## A search by band gap among crystals that contain fluorine

Calculations with PBEsol in the unnamed plane-wave code, one candidate at a time, should find which of 12 crystals that contain fluorine has a band gap of 1.75 eV within 0.20 eV.

The table below lists the volume per atom of every candidate, taken from earlier calculations.

```
candidate,structure,volume per atom (Å³)
HfMnF6,Fm-3m,17.47
YF3,Pnma,11.82
PbBrF,PbFCl type,20.90
NaF,rock salt,12.40
Rb2LiAsF6,Fm-3m,14.59
YOF,P4/nmm,13.12
Rb2TlRhF6,Fm-3m,18.56
AlTlF4,P4/mmm,14.04
PbF2,anatase,23.17
CdF2,fluorite,13.01
Na2AgSbF6,I4/m,16.67
RbMnF3,cubic perovskite,15.06
```

Earlier results for crystals that contain fluorine show that those with a larger volume per atom mostly have a smaller band gap, and this guides the choice of the next candidate.

For AlTlF4, the first candidate, the calculated band gap is 4.15 eV. The result lies above the target. We therefore turn to Rb2TlRhF6, whose volume per atom of 18.56 Å³ is larger, and obtain 1.89 eV. This value meets the target of 1.75 eV, so the search has found its crystal.